Locating a wanted density among crystals that contain nitrogen

We look for the crystal among 12 crystals that contain nitrogen whose density is 3.972 g/cm³, within 0.300 g/cm³, and calculate the density of one candidate at a time with LDA in VASP 6.6.1.

For every candidate, the mean atomic mass is available beforehand and appears in the table below.

| candidate | structure | mean atomic mass (u) |
|---|---|---|
| LaLu3N4 | Pm-3m | 90 |
| HfWCN | P3m1 | 97 |
| YSc2InN4 | I4/mmm | 44 |
| AlIn3N4 | Cm | 53 |
| ScInN2 | Pna2_1 | 47 |
| TiAlN2 | P4/mmm | 26 |
| P3N5 | Imm2 | 20 |
| Cs2Zn3SeN2 | P6/mmm | 71 |
| ZnSnN2 | R3m | 53 |
| Al3AsN4 | P-43m | 26 |
| CrMoN2 | P-6m2 | 44 |
| Zr2Nb3N5 | R-3m | 53 |

Among crystals that contain nitrogen, a higher mean atomic mass mostly goes with a higher density, as earlier results show. The search uses this to pick candidates.

For the first candidate, Zr2Nb3N5, the calculation gives 8.156 g/cm³.

Too high, so we pick a crystal with a lower mean atomic mass. The choice is P3N5, at 20 u, which gives 3.717 g/cm³.

This matches the target of 3.972 g/cm³, and the search stops after two runs.